**Screening of crystals of space group I4/mmm by elastic constant C33**

Which of 12 crystals of space group I4/mmm has an elastic constant C33 of 80 GPa, within 10 GPa? The elastic constant C33 is calculated with PET-OMat-S in UPET 0.3.1, one candidate at a time. Earlier calculations give the mean nearest-neighbour distance of all candidates. They are collected in the following table.

```
candidate,mean nearest-neighbour distance (Å)
Hf3C2N,2.29
FeNi2,2.50
Mg2ZnAs2,2.49
AgW4,2.73
Ag5Au4,2.92
YSc2GaN4,2.20
Sn5Te4S,3.06
Mn3Fe2,2.42
ZrIn8,3.21
Ca4As2O,2.58
Na3AuCl4,2.79
Y2InN3,2.37
```

Among crystals of space group I4/mmm, earlier results indicate that a larger mean nearest-neighbour distance mostly goes with a lower elastic constant C33. The choice of candidates was guided by this.

AgW4 is calculated first: 221 GPa. Too high. Next is Sn5Te4S, whose mean nearest-neighbour distance is larger (3.06 Å). Result: 99 GPa. Linear estimate: mean nearest-neighbour distance about 3.11 Å. The closest remaining candidate is ZrIn8, at 3.21 Å. Result: 45 GPa. Closest result so far: 99 GPa, for Sn5Te4S. By the guiding rule and the computed values, the wanted mean nearest-neighbour distance should fall between 3.06 Å and 3.21 Å. No untried candidate is found there, so the search toward 80 GPa is closed after three runs.